This page records a search among 12 crystals of three elements for a band gap of 1.1 eV (tolerance 0.1 eV). Calculations were done one by one with LAK in VASP 6.6.1. I used structures that had already been relaxed with r2SCAN.

The candidates, with their known mean atomic mass:

```
candidate         structure  mean atomic mass (u)
SnSiO4              P-42_1m                    35
SnSiO4                P-6m2                    35
Cu2AgSn                R-3m                    88
ZrTiSe4               P-4m2                    76
TiCo4W                 R-3m                    78
NiCu3Ru                I4mm                    70
GaIn5N6                Amm2                    61
Mg3ZnSe4               Cmmm                    57
HfZnBi                 Pmmn                   151
Si3Sn4Pb               Pmm2                    96
RbNiF3     cubic perovskite                    40
ZrHf3O8                P2/m                    63
```

The choice follows a trend seen earlier among crystals of three elements, where a higher mean atomic mass mostly goes with a smaller band gap. For GaIn5N6, the first one I calculated, the band gap is 0.5 eV. That is too low, so next is a crystal with a lower mean atomic mass: Mg3ZnSe4, with 57 u. It gives 1.1 eV. Done: Mg3ZnSe4 gives 1.1 eV, which is within tolerance, after two runs in total.